## Mean nearest-neighbour distance of CsBr (rock salt) as a function of biaxial strain in the (001) plane

The mean nearest-neighbour distance of CsBr (rock salt) was to be brought to 3.567 Å, within 0.010 Å, by choice of the biaxial strain in the (001) plane. The runs used PBE+D4 in VASP 6.6.1. Runs were possible only at the following settings: -4.5, -3, -1.5 and 0 %.

The run at -4.5 % came first and gave 3.486 Å. The next setting, -3 %, was chosen on the side indicated by the fact that stretching a crystal usually moves its atoms apart, as the value so far was too low. It gave 3.541 Å. This moved toward the target without reaching it, so the search went further, to -1.5 %, which gave 3.595 Å. The search stopped here with no setting inside the tolerance. The target, 3.567 Å, lay between the results of the adjacent settings -3 % and -1.5 %, and neither was within the tolerance. Of the two, -3 % was closer, with 3.541 Å. A straight line between the results met the target at about -2.3 %.